**Which of the crystals of three elements has the wanted volume per atom**

This search goes through 15 crystals of three elements to find one whose volume per atom is 15.35 Å³, within 0.80 Å³. Candidates are run one at a time with AM05 in SIESTA 5.4.2. We already have the mean atomic mass for all candidates, as listed here.

\begin{tabular}{lrr}
\hline
candidate & structure & mean atomic mass (u) \\
\hline
LiInSe & P4/mmm & 66.9 \\
SnSiO4 & F-43m & 35.1 \\
BaMg2P2 & P-3m1 & 49.6 \\
LiAlSn & half-Heusler & 50.9 \\
Ga2BiAs & P-4m2 & 105.8 \\
Cu3SbSe4 & I-42m & 78.5 \\
ZrHf5N6 & P-6m2 & 89.0 \\
Cs5Sr2Sb3 & I4/mmm & 120.5 \\
HgZnTe2 & P6\_3mc & 130.3 \\
CaPd2P2 & I4/mmm & 63.0 \\
GaAlAs2 & P-4m2 & 61.6 \\
ScGaO3 & R3c & 32.5 \\
ScVSi2 & Pmn2\_1 & 38.0 \\
SrNbO3 & R-3c & 45.7 \\
ScNiSb & half-Heusler & 75.1 \\
\hline
\end{tabular}

To choose the next candidate, the workflow relies on earlier results for crystals of three elements: in these, a higher mean atomic mass mostly comes with a larger volume per atom. The first candidate is HgZnTe2, and its volume per atom comes out as 32.04 Å³. The target lies below this result, so the search continues with Cu3SbSe4, which has a lower mean atomic mass of 78.5 u. It yields 22.74 Å³. Drawing a straight line through the last two results, we expect the target near a mean atomic mass of 37.3 u. The closest remaining candidate is ScVSi2 at 38.0 u, which gives 14.99 Å³. This crystal therefore meets the target of 15.35 Å³, and the search is complete after three runs.